The goal is a longitudinal speed of sound of 4.709 km/s, within 0.200 km/s, found among 8 crystals of space group Pmmm. The longitudinal speed of sound of each candidate is calculated in turn with PET-OMat-S in UPET 0.3.1. We have the volume per atom for all candidates from earlier calculations. They are listed here.

| candidate | volume per atom (Å³) |
|---|---|
| NiPtW2 | 14.587 |
| Mn2HgSn | 18.044 |
| InCuAgPt | 16.530 |
| AlCoCu | 14.221 |
| FeCoNiPd | 12.300 |
| Mn2PdPt | 15.103 |
| Zr2MnMoB8 | 9.267 |
| Zr5CrN6 | 11.681 |

In earlier results for crystals of space group Pmmm, the longitudinal speed of sound was mostly lower where the volume per atom was larger. This helps decide which candidate to try.

For AlCoCu, the first candidate, the calculation gives 5.841 km/s.

The last result sits above the target. Next comes Mn2PdPt, with its larger volume per atom of 15.103 Å³, and it gives 4.080 km/s.

Drawing a straight line through the last two results, the target should lie near a volume per atom of 14.788 Å³. The closest remaining candidate is NiPtW2 (14.587 Å³), which gave 4.591 km/s.

That matches 4.709 km/s within the tolerance, so this is our crystal.